The aim was to find the biaxial strain in its plane for which the work function of VWS4 (single layer) equals 5.96 eV to within 0.01 eV. To this end, PBE calculations were run with ABINIT. The accessible settings are restricted to -3, -1.5, 0, +1.5 and +3 %, and no runs are possible at any other value.

The first run, at 0 %, gave 5.85 eV.
With the value below the target and only one run available, a second point was required. At -1.5 %, 5.80 eV was obtained.
A linear estimate from the two most recent runs gives about +3.3 %. Since +3 % is the nearest available setting, it was used. The result was 5.96 eV.
The tolerance is met, and the search is concluded with three runs in total.